# Identifying a crystal with a prescribed volume per atom among crystals of three elements

This section searches 14 crystals of three elements for one whose volume per atom equals 22.65 Å³, allowing a deviation of 0.50 Å³. Each candidate is calculated separately in VASP 6.6.1 with AM05.

The mean atomic mass of each candidate is already known and is listed in the following table.

```
candidate,structure,mean atomic mass (u)
PbTiO3,cubic perovskite,60.61
LaRuSi3,I4mm,64.85
BaZn2As2,I4/mmm,83.59
LaSbTe,P4/nmm,129.42
PtTeSe,P3m1,133.88
SrAuSi3,I4mm,73.77
KNbO3,cubic perovskite,36.00
BaMoO3,cubic perovskite,56.26
SrAlSi,P-6m2,47.56
CaPd2Ge2,I4/mmm,79.64
BaTiO3,P4mm,46.64
LaRhGe3,I4mm,91.94
Ti3AlC,Pm-3m,36.52
LaRh3C,Pm-3m,91.93
```

In selecting candidates, use is made of the observation, based on earlier results for crystals of three elements, that a higher mean atomic mass is mostly associated with a larger volume per atom.

The search begins with Ti3AlC, for which the calculation gives 14.18 Å³. To raise the result, a candidate with a higher mean atomic mass is selected, namely BaZn2As2 (83.59 u). It yields 22.53 Å³. With this result, the crystal sought has been found, the target of 22.65 Å³ having been met after two runs.